### Finding a desired longitudinal speed of sound among crystals that contain lithium

Target: a longitudinal speed of sound of 4.0 km/s, within 0.1 km/s. Candidates: 12 crystals that contain lithium. Method: LDA in GPAW, one candidate per run.

The table lists the mean atomic mass of each candidate, which is already known.

| candidate | structure | mean atomic mass (u) |
|---|---|---|
| LiAu3 | Cu3Au type | 149.5 |
| LiAgS | Cmcm | 49.0 |
| LiMg2Ag3 | P-3m1 | 63.2 |
| Ba3SrLi4P4 | C2/m | 54.3 |
| NaLi2P | Heusler | 17.0 |
| K2Li2TeS | Imma | 42.0 |
| Li6H5F | C2/m | 5.5 |
| LiAlGe | half-Heusler | 35.5 |
| BaLiBi | P6_3/mmc | 117.8 |
| LiAlSe2 | R-3m | 48.0 |
| CaLi2 | cubic Laves | 18.0 |
| Li5Mg3 | Cmmm | 13.5 |

The choice follows a trend from earlier results for crystals that contain lithium: where the mean atomic mass is higher, the longitudinal speed of sound is mostly lower.

The first candidate is NaLi2P. Its longitudinal speed of sound comes out at 6.7 km/s. Too high, so a crystal with a higher mean atomic mass is tried: LiMg2Ag3, at 63.2 u, which gives 4.1 km/s. It meets the target within the tolerance. The search ends after two runs.